Biaxial strain in the (0001) plane as a control parameter for the band gap of HgPbTeSe (P6_3mc)

It is to be determined at which biaxial strain in the (0001) plane the band gap of HgPbTeSe (P6_3mc) reaches 0.39 eV, within 0.01 eV. This is answered by calculations with PBE+D3(BJ) in PySCF. Runs are restricted to the settings 0, +0.8, +1.6 and +2.4 %.

The initial setting is 0 %, for which the calculation gives 0.51 eV. Because the first run was placed at the end of the available range and its value was too high, the search is restricted to the settings on one side. The next run uses +0.8 %, and 0.48 eV is obtained. The direction of the last step was correct, but its size was too small. A further step to +1.6 % gives 0.44 eV. A linear estimate places the target at about +2.60 %. Since +2.4 % is the nearest setting available, the next run is made there, with a result of 0.39 eV. The search therefore ends, the target of 0.39 eV having been reached within the tolerance after four runs.